Which of these 9 crystals of four elements has an effective electron mass of 0.24 mₑ, within 0.03 mₑ? To find out, I calculate the effective electron mass for one candidate at a time with PBEsol in VASP.

For reference, these are the band gaps of the candidates, known from earlier calculations:

```
candidate,structure,band gap (eV)
ZrHf2SnO8,C2/m,2.4
AlGaIn3P5,Imm2,1.1
BeAg2SiO4,Pc,0.9
Cs3Rb2I3Br2,I4/mmm,3.7
CaTa4Sn3O14,R-3m,1.2
Sr2CdTeO6,C2/m,1.8
K3TaSb2O9,Cmmm,0.5
BaHfTi2O7,Imma,2.6
Mg3BeGe4P8,C2,1.0
```

Earlier results for crystals of four elements show that those with a larger band gap mostly have a larger effective electron mass, so I used that to guide the choice. The first candidate was Cs3Rb2I3Br2, with an effective electron mass of 0.35 mₑ. Since the result is above the target, I moved to a smaller band gap and took BaHfTi2O7 (2.6 eV), which gave 1.02 mₑ. With BaHfTi2O7, the result went the wrong way, which shows that the band gap doesn't decide everything. I continued the search. Since the result is above the target, I moved to a smaller band gap and took K3TaSb2O9 (0.5 eV), which gave 0.23 mₑ. Since that is close enough to 0.24 mₑ, this crystal is the one the search was meant to find, and the search ends after three runs.